Question: which of 13 crystals of three elements reaches an elastic constant C11 of 58.56 GPa, within 10.00 GPa? Candidates are taken one by one and calculated with PBEsol in VASP. For each candidate, the volume per atom is already available from earlier work. The table lists them.

```
candidate              volume per atom (Å³)
HfSiS4 (I4_1/amd)                    20.381
YAgO2 (P6_3/mmc)                     16.135
Ga2SbAs (R3m)                        25.649
GaBAs2 (R3m)                         17.990
TiRhAs (half-Heusler)                16.466
ZnGa2Te4 (I-4)                       29.589
LiBiO3 (R-3c)                        11.993
TiSiN2 (R-3m)                         8.444
Li2CuSb (F-43m)                      15.297
AlBP2 (R3m)                          15.835
ScGaNi2 (Heusler)                    13.250
ReMoO6 (P4mm)                        13.511
ZrCdO3 (R3c)                         12.904
```

In previous results for crystals of three elements, the elastic constant C11 is mostly lower when the volume per atom is larger. That trend guides which candidate to try. Candidate 1 is Li2CuSb. The calculation gives 82.34 GPa. That is above the target, so the next candidate has a larger volume per atom: YAgO2, at 16.135 Å³. It gives 177.72 GPa. For YAgO2 the value went the wrong way. This shows that volume per atom is only a rough guide, and the search continues. Since the value lies above the target, we take HfSiS4, whose volume per atom is larger at 20.381 Å³. Its result is 161.48 GPa. Too high, so a larger volume per atom is wanted next. Ga2SbAs, with 25.649 Å³, gives 108.80 GPa. Above the target. Next is ZnGa2Te4, with a volume per atom of 29.589 Å³, which is larger. The calculation gives 52.70 GPa. Since this lies within the tolerance, the search ends with this crystal.